Search over biaxial strain in the (010) plane for a prescribed mean nearest-neighbour distance of TaWMo2S8 (Imm2)

Objective: find the biaxial strain in the (010) plane at which the mean nearest-neighbour distance of TaWMo2S8 (Imm2) reaches 2.4369 Å within 0.0010 Å. Each run is a PBE+D3(BJ) calculation in the unnamed plane-wave code. Runs are available only at the following settings: 0, +1.2, +2.4 and +3.6 %.

The initial calculation at +1.2 % yields 2.4195 Å. The current result is too low. It is known that stretching a crystal usually moves its atoms apart. Accordingly, +3.6 % is chosen next. Result: 2.4367 Å. This value lies within the tolerance around the target of 2.4369 Å, so the search stops here.